Here is how I searched 11 crystals that contain barium for a volume per atom of 21.46 Å³, within 0.70 Å³. The runs used r2SCAN in VASP, one candidate at a time. The table lists the mean atomic mass of each candidate. These values were known beforehand.

| candidate | structure | mean atomic mass (u) |
|---|---|---|
| BaSrTiSnO6 | Pmmm | 48.75 |
| Ba2ZrO4 | I4/mmm | 61.41 |
| BaSnO3 | R-3 | 60.81 |
| BaPd2As2 | I4/mmm | 100.00 |
| BaPbS2 | P2_1/c | 102.16 |
| BaCaZrHfO6 | I-4 | 54.31 |
| BaTeO3 | P2_1/m | 62.59 |
| BaTiS2O | P4/mmm | 53.06 |
| Ba2CdO3 | Pnma | 72.51 |
| BaSe | rock salt | 108.15 |
| BaCaZr2O6 | P4/mmm | 45.59 |

Earlier results help here. For crystals that contain barium, those with a higher mean atomic mass mostly show a larger volume per atom. So the mean atomic mass guides the search. I started with BaCaZr2O6, which gave 14.39 Å³. Too low. Next was BaTeO3, with a higher mean atomic mass of 62.59 u. The result was 18.69 Å³. Drawing a straight line through the last two points gives a mean atomic mass of roughly 73.54 u. Ba2CdO3, at 72.51 u, is the nearest one left. It gave 18.16 Å³. Ba2CdO3 went the wrong way, despite the rule of thumb. Mean atomic mass clearly isn't the whole story. The search continued. We're below the target, so we pick BaPd2As2, whose mean atomic mass of 100.00 u is higher. That gives 21.39 Å³. That matches 21.46 Å³ within the tolerance. This is the one. It took four runs.